Finding the right biaxial strain in the (0001) plane for a chosen density in CrWSe2S2 (P3m1)

The goal is a density of 7.13 g/cm³ for CrWSe2S2 (P3m1), give or take 0.02 g/cm³. The question is what biaxial strain in the (0001) plane gets there. We use PBE+D3(BJ) calculations in VASP to find out. Runs were possible at a fixed set of settings only. These were -3, -2, -1 and 0 %.

The search begins at −1 %, with a result of 7.26 g/cm³. The search tries 0 % next and gets 7.14 g/cm³. The reason for this choice is simple. The value was too high, and stretching a crystal usually lowers its density. That is within the tolerance, and the search ends.